The aim is to find, among 12 crystals that contain germanium, one with a minimum direct gap of 3.6 eV to within 0.1 eV. Each candidate is calculated in turn with LDA in CP2K.

Earlier calculations already provide the mean nearest-neighbour distance for every candidate, listed here.

| candidate | structure | mean nearest-neighbour distance (Å) |
|---|---|---|
| Ge2Bi2Te5 | R3m | 2.952 |
| Si4GeSn | P3m1 | 2.374 |
| ZnGe2O3 | C2/m | 1.980 |
| GePbAsP | R3m | 2.405 |
| Si5GeSn2 | Cmm2 | 2.416 |
| SiGe7 | Cm | 2.395 |
| Si5GeN8 | Cc | 1.726 |
| Si3GeC4 | P3m1 | 1.878 |
| ZnGeAs2 | I-42d | 2.417 |
| GeO2 | P6_222 | 1.708 |
| GeSiC2 | P3m1 | 1.894 |
| Si6GeSn | R3m | 2.379 |

Candidates are chosen using a trend seen in earlier results for crystals that contain germanium. Those with a larger mean nearest-neighbour distance mostly show a smaller minimum direct gap.

We begin with SiGe7, which gives 0.4 eV. This is too low, so the next candidate has a smaller mean nearest-neighbour distance: GeO2, with 1.708 Å. It gives 3.6 eV. With this, the crystal that was looked for is found.